Calculations with PBE in GPAW are used to determine the biaxial strain in the (001) plane at which Ti2TaMoSi4 (Pmm2) attains an in-plane stress of 2.3 GPa, to within 0.4 GPa. Only the settings -1.5, -0.75, +0.75 and +1.5 % are open to calculation, which means that the value in question has to be located within this fixed set.

Starting at −1.5 %, one obtains −4.1 GPa. It is known that more stretching needs more tensile stress. With the current value too low, this fixes the side on which the search must continue, and the run with −0.75 % returned −2.1 GPa.

On a linear estimate based on the last two runs the target lies at roughly +0.90 %. Of the settings available, +0.75 % comes closest, and there the result is 2.2 GPa. The result falls within the tolerance of the target, and the search is complete after three runs.